Which of the crystals of space group P-3m1 reaches the wanted density

Calculations with r2SCAN+rVV10 in the unnamed plane-wave code are used to find which of 12 crystals of space group P-3m1 has a density of 16.87 g/cm³. Candidates are taken one by one, and a deviation of up to 0.40 g/cm³ is accepted. For each candidate, the mean atomic mass is already available:

```
candidate	mean atomic mass (u)
Sr2C	62
CuI	95
W2C	127
La2O3	65
Hg2SbP3	103
Ge2Sb2Te5	114
K2AuH3	46
BaH2	46
Au2SiO3	78
Ta2N	125
Al2TlAs3	81
In2Se3	93
```

In crystals of space group P-3m1, as earlier results show, the density mostly rises with the mean atomic mass: a higher mean atomic mass goes with a higher density. This guides the search.

The search starts with Hg2SbP3, which gives 8.36 g/cm³. The result is below the target. A crystal with a higher mean atomic mass is next, Ta2N at 125 u, and it gives 15.69 g/cm³. The value lies below the target, so the next candidate needs a higher mean atomic mass. W2C, with 127 u, gives 16.93 g/cm³. The result meets the target value 16.87 g/cm³. This crystal is the one sought, found after three runs.